Which of 12 films with (010) faces has an ionisation energy of 4.67 eV, within 0.10 eV? We calculate the ionisation energy candidate by candidate with PBE in CP2K.

For each candidate, the band gap is known from earlier calculations. The table lists these values.

```
candidate	crystal structure	film	band gap (eV)
LaBO3(010)	P2_1/m	5.1 Å	3.75
Sb4Te5Se(010)	Cm	8.5 Å	0.86
AlAgTeSe(010)	Cc	13.2 Å	1.50
TiO2(010)	Pbca	9.3 Å	2.57
Sc3AlInN5(010)	Imm2	9.0 Å	1.19
Ga2Se3(010)	Cc	6.0 Å	1.41
SnSiO4(010)	Cmmm	13.0 Å	1.39
Ge2N2O(010)	Cmc2_1	5.8 Å	1.47
MgSiAs2(010)	Pna2_1	12.6 Å	1.42
Mg2ZnSi3N6(010)	Cm	13.8 Å	1.22
Ga2S3(010)	Cc	6.6 Å	1.92
Ti2N2O(010)	Cmc2_1	9.1 Å	1.96
```

For films with (010) faces, earlier results link a larger band gap with a higher ionisation energy in most cases. The next choice relies on this.

The search opens with Sc3AlInN5(010). Its ionisation energy is 4.08 eV. The result lies below the target. We move to a larger band gap and choose AlAgTeSe(010) (1.50 eV), which yields 5.38 eV. The last two results define a line that meets the target at a band gap of roughly 1.33 eV. We choose SnSiO4(010), with 1.39 eV, and get 7.25 eV. Against the rule of thumb, SnSiO4(010) takes us further from the target, so the band gap alone does not decide. The search goes on. To lower the result, we pick Mg2ZnSi3N6(010), whose band gap is smaller at 1.22 eV. The calculation gives 4.58 eV. This crystal matches the target of 4.67 eV, and the search stops after four runs.